# Setting the band gap of KMgF3 (cubic perovskite) by means of the strain along [110] under uniaxial stress

To find the strain along [110] under uniaxial stress that gives KMgF3 (cubic perovskite) a band gap of 7.140 eV within 0.009 eV, I ran a series of PBEsol calculations with Quantum ESPRESSO. Only a fixed set of settings could be run, namely -1.5, 0, +1.5 and +3 %.

My first calculation was made at -1.5 % and gave 7.185 eV.
At the extreme setting used first, the result came out too high. This left settings on one side only, and the following run, at +1.5 %, gave 7.072 eV.
From a straight line through the previous two runs, I estimated about -0.3 %. The nearest setting available was 0 %, where the value came out as 7.139 eV.
The result meets the target of 7.140 eV within the tolerance, which ended the search after three runs.